# Tuning the density of Al2GaP3 (Cc) by biaxial strain in the (010) plane

Question: at which biaxial strain in the (010) plane does the density of Al2GaP3 (Cc) come to 2.806 g/cm³, within 0.010 g/cm³? I answer it with PBE calculations in VASP. Runs are possible at 0, +1.2, +2.4 and +3.6 % only.

At 0 % the result is 2.873 g/cm³. I need to correct a value that is too high. Given that stretching a crystal usually lowers its density, the setting to try is +1.2 %. It yields 2.824 g/cm³.

Right direction, but not far enough. I go on to +3.6 %. It gives 2.724 g/cm³. Bracketed by +1.2 % and +3.6 %. I try +2.4 %, which lies between, and get 2.774 g/cm³. No setting meets the tolerance. The target lies between the results of +1.2 % and +2.4 %, but neither is close enough. The closer one is +1.2 %, with 2.824 g/cm³. A straight line between the two results reaches 2.806 g/cm³ at about +1.6 %.